The candidates are 11 crystals of space group P3m1. The goal is a maximum zone-centre phonon frequency without LO shift of 331 cm⁻¹, within 20 cm⁻¹. We calculate the maximum zone-centre phonon frequency without LO shift of one candidate after another, with SevenNet-l3i5 in SevenNet 0.13.0.

Earlier calculations provide the bulk modulus. The table shows it for each candidate.

```
candidate,bulk modulus (GPa)
GaB2SbP2,88.3
Cd4SiGeO8,93.9
Al2InAs3,59.4
Ti2Nb3VN6,266.3
GaAuPdSn,84.5
Nb2GeC,114.7
Mn4Hg2TeSe5,43.3
TiAlCo8W2,210.7
Al3SbAsP,60.2
HfNbCrN3,196.6
CaZnCdO3,92.8
```

The rule for crystals of space group P3m1 is simple. A higher bulk modulus mostly comes with a higher maximum zone-centre phonon frequency without LO shift. So bulk modulus guides the search.

The calculation for GaB2SbP2 comes first. It gives a maximum zone-centre phonon frequency without LO shift of 646 cm⁻¹. Too high. Next is Mn4Hg2TeSe5, whose bulk modulus is lower (43.3 GPa). The result is 184 cm⁻¹. The last two results give a straight line. The target lies at a bulk modulus of about 57.6 GPa. Of the candidates left, Al2InAs3 is closest (59.4 GPa). It gives 340 cm⁻¹. So this is the crystal we wanted. It meets 331 cm⁻¹.